We look for the crystal among 15 crystals of two elements whose elastic constant C44 is 81.4 GPa, within 3.0 GPa, and calculate the elastic constant C44 of one candidate at a time with CHGNet 0.3.0 in the chgnet package. Earlier calculations give the volume per atom of each candidate, as the table below lists.

| candidate | volume per atom (Å³) |
|---|---|
| LaAs (rock salt) | 28.954 |
| DyAl2 (cubic Laves) | 20.279 |
| HfO2 (rutile) | 12.721 |
| AlAs (zinc blende) | 23.565 |
| Ta3Mo (P4/mmm) | 17.616 |
| YZn (CsCl type) | 23.085 |
| Mg3Sc (Cu3Au type) | 23.086 |
| YIn3 (Cu3Au type) | 25.160 |
| LiAg (CsCl type) | 16.345 |
| AlPt3 (Cu3Au type) | 15.115 |
| Mg2Pb (antifluorite) | 27.904 |
| CuCl (wurtzite) | 19.702 |
| NbB2 (P6/mmm) | 9.422 |
| W3Mo (P4/mmm) | 16.132 |
| AlSb (wurtzite) | 29.965 |

Among crystals of two elements, a larger volume per atom mostly goes with a lower elastic constant C44, as earlier results show. The search uses this to pick candidates.

For the first candidate, LaAs, the calculation gives 9.4 GPa. That is too low, so the next candidate has a smaller volume per atom: HfO2, at 12.721 Å³. It gives 81.3 GPa. This matches the target of 81.4 GPa, and the search stops after two runs.